Selecting from crystals that contain gallium by volume per atom

Here the question is which of 14 crystals that contain gallium reaches a volume per atom of 29.309 Å³, within 0.500 Å³. The candidates are calculated with PET-OMAD-S in UPET, one at a time. The mean atomic mass is already known for every candidate and is listed in the table below.

| candidate | structure | mean atomic mass (u) |
|---|---|---|
| GaPd | P2_13 | 88 |
| GaAg2BSe2S2 | C2 | 65 |
| Al2Ga3As4P | Cm | 59 |
| Ga2In2SbAs3 | Cm | 89 |
| Sc4GaInN6 | C2/m | 37 |
| Ga5SbAs4 | Imm2 | 77 |
| GaIn2P3 | Cm | 65 |
| GaIn3Sb2AsP | Pmm2 | 95 |
| Al2Ga3BP6 | Cm | 38 |
| Ga3InAs3P | Pm | 72 |
| GaIn4P5 | Imm2 | 68 |
| Al2GaAs2N | I-4m2 | 48 |
| Al3GaTe4 | I-42m | 83 |
| YGa5Co | P4/mmm | 71 |

Earlier results for crystals that contain gallium show that those with a higher mean atomic mass mostly have a larger volume per atom, and this guides the choice of candidates.

1. The first candidate is Ga5SbAs4, with a volume per atom of 23.785 Å³.
2. That is too low, so the next candidate should have a higher mean atomic mass: GaIn3Sb2AsP, at 95 u. It gives 29.043 Å³.

This crystal therefore meets the target, and the search stops after two runs.